The question here is at which biaxial strain in the (001) plane the volume per atom of Ti2Ag (I4/mmm) reaches 17.216 Å³, within 0.020 Å³. I answered it with r2SCAN calculations in the unnamed code. I could run the calculations only at the following settings: -1.5, 0, +1.5 and +3 %.

At +3 %, the first calculation yielded 17.355 Å³. It is known that stretching a crystal usually gives it more volume. Because the current value was too high, this pointed to 0 % as the next setting, and the run there gave 17.081 Å³. According to a linear estimate, the target lies at about +1.5 %. The run at +1.5 %, as close to this as the settings allow, gave 17.216 Å³. The result meets the target of 17.216 Å³ within the tolerance, which ended the search after three runs.